Which of 10 crystals that contain silicon has a band gap of 5.791 eV, give or take 0.200 eV? To answer this, we calculate the band gap of one candidate after another, using TPSS in VASP. The crystal structures used here had been relaxed beforehand with PBE.

The following table shows the known mean atomic mass of all candidates.

| candidate | mean atomic mass (u) |
|---|---|
| Y2SiGeO7 (Pm) | 35.5 |
| LiCuSi2B2 (P-3m1) | 24.7 |
| Si7Ge (P-43m) | 33.7 |
| SiO2 (P6_322) | 20.0 |
| Ti4Si3Ge (P2/m) | 43.5 |
| MgSiGe (R3m) | 41.7 |
| SiGe (Cm) | 50.4 |
| Si5GeN8 (R-3m) | 23.2 |
| MnCo2Si (Heusler) | 50.2 |
| MgSiO3 (R-3) | 20.1 |

The choice of candidates is guided by earlier results for crystals that contain silicon, in which a higher mean atomic mass mostly comes with a smaller band gap. The first candidate is MnCo2Si, and the calculation gives 0.000 eV. That falls short of the target, so we move to Si5GeN8, which has a lower mean atomic mass of 23.2 u. The calculation gives 2.461 eV. The result lies below the target. Following the rule of thumb, we pick a crystal whose mean atomic mass is lower, namely SiO2 (20.0 u), and obtain 5.819 eV. This is the crystal we wanted, found after three runs.